Which biaxial strain in the (001) plane puts the in-plane stress of HfTiAl4O10 (Amm2) where we want it

To find the biaxial strain in the (001) plane that brings the in-plane stress of HfTiAl4O10 (Amm2) to -6.631 GPa (within 1.000 GPa), I ran a series of PBEsol calculations with VASP 6.6.1. You can't pick an arbitrary value here. Runs are possible only at -2.4, -1.2, +1.2 and +2.4 %.

I started at -2.4 %, which gives -9.472 GPa.
The value so far is too low. Since more stretching needs more tensile stress, the next setting to try is +1.2 %, and that gives 4.291 GPa.
The linear estimate through the last two runs is about -1.7 %. Running the nearest setting, -1.2 %, gives -4.593 GPa.
So the search finishes without a setting that works. The target -6.631 GPa lies between the values for the adjacent settings -2.4 % and -1.2 %, and neither is within tolerance. -1.2 % is the nearer of the two at -4.593 GPa. Drawing a straight line between them gives an estimate of about -1.7 %.